Calculations with PBE in GPAW are used to find the biaxial strain in its plane at which PbIF (single layer) has a minimum optical phonon frequency of 34.9 cm⁻¹, within 0.8 cm⁻¹. Calculations can be performed at -1.5, -0.75, 0, +0.75 and +1.5 % only.

A first calculation at 0 % gives 29.3 cm⁻¹. Too low, but a single run cannot show which way to move. The second run, at -1.5 %, yields 35.1 cm⁻¹. The result matches the target 34.9 cm⁻¹ within the tolerance, so no further runs are needed. Exactly 34.9 cm⁻¹ would follow at about -1.448 %, by interpolation between the runs.